ScAuSn (half-Heusler): the pressure is sought at which the mean nearest-neighbour distance equals 2.795 Å within 0.001 Å. Runs use r2SCAN in VASP 6.6.1. Runs are available only at 0, 0.5, 1 and 1.5 GPa.

First run, at 1 GPa: 2.791 Å. Pressure usually brings the atoms closer together. With the value too low, the next run uses 0 GPa and gives 2.800 Å. The last two runs, joined by a straight line, put the target near 0.56 GPa. The run at 0.5 GPa, the closest setting available, gives 2.795 Å. The target is 2.795 Å, and this result is within tolerance. The search ends after three runs.